At which biaxial strain in the (001) plane does the volume per atom of HfO2 (P2_1/c) reach 11.96 Å³, within 0.03 Å³? This question is answered by calculations with PET-OMat-S in UPET 0.3.1. Each run must use one of the following settings: -2, -1, 0, +1 and +2 %.

The run at 0 % serves as a starting point and gives 11.67 Å³. It is known that stretching a crystal usually gives it more volume. With the present value too low, the search therefore continues with +1 %, and the result is 11.80 Å³. The last two runs suggest, by a linear estimate, a setting of about +2.2 %. The closest one available is +2 %, and it yields 11.94 Å³. Since this is within the tolerance, the search is complete.